Using LAMMPS with Stillinger-Weber, the Debye temperature was computed candidate by candidate to find which of 13 crystals that contain zinc comes to 313 K within 5 K. Earlier calculations provide the volume per atom of each candidate, as given in the table below.

| candidate | structure | volume per atom (Å³) |
|---|---|---|
| Zn3HgSe4 | P3m1 | 24.02 |
| Zn3Cd5Te2Se2S4 | Cm | 25.72 |
| Zn4CdTe4Se | Imm2 | 28.22 |
| Zn2Hg6Te6SeS | R3m | 30.36 |
| Zn2CdHgS4 | P3m1 | 22.24 |
| Zn5HgSe2S4 | Cm | 21.77 |
| ZnHg3Se4 | P-43m | 26.73 |
| ZnCd2TeSeS | Pmm2 | 26.87 |
| Zn4SeS3 | P3m1 | 20.60 |
| ZnCd6Te6Se | Cm | 32.18 |
| ZnCd2Hg3Te6 | P1 | 32.84 |
| HgZnTe2 | P6_3mc | 30.88 |
| Zn3Hg3Se5S | P3m1 | 24.80 |

Earlier results for crystals that contain zinc show that those with a larger volume per atom mostly have a lower Debye temperature. This trend guided the choice of candidates.

The first candidate is Zn3Cd5Te2Se2S4, with a calculated Debye temperature of 282 K.

Below target. Next is Zn3HgSe4, chosen for its smaller volume per atom (24.02 Å³), with the result 234 K.

Contrary to the rule of thumb, the value for Zn3HgSe4 lies further from the target, which indicates that the volume per atom alone does not decide the outcome. Since the value falls short, a candidate with a smaller volume per atom comes next. That is Zn5HgSe2S4 (21.77 Å³), which gives 293 K.

The linear estimate based on the last two results is a volume per atom of about 21.01 Å³. Of the candidates not yet calculated, Zn4SeS3 (20.60 Å³) lies nearest and yields 310 K.

The search thus ends with this crystal, which meets the target within the tolerance.